**Share of Rb replaced by K and the volume per atom of Rb2ClF (Pma2)**

Task: find the share of Rb replaced by K at which Rb2ClF (Pma2) has a volume per atom of 31.33 Å³ (tolerance 0.20 Å³). Method: PBE+D3(BJ), in CP2K. Only the settings 0, 25, 75 and 100 % are available for calculation.

First run, at 75 %: 28.10 Å³.

The value is too low. One run does not give the direction, so a second run follows at 25 %: 30.97 Å³.

The step helped but fell short. Going further, to 0 %, gives 31.73 Å³.

Between 0 % and 25 % there is no further setting, and the target of 31.33 Å³ lies between their results. Neither result is within the tolerance. The best available is 25 %, which gives 30.97 Å³. Interpolating linearly gives an estimate of about 13 % for the target.

Each run described above appears below, listed in the order it was made.

```
share replaced (%)  volume per atom (Å³)
75                                 28.10
25                                 30.97
0                                  31.73
```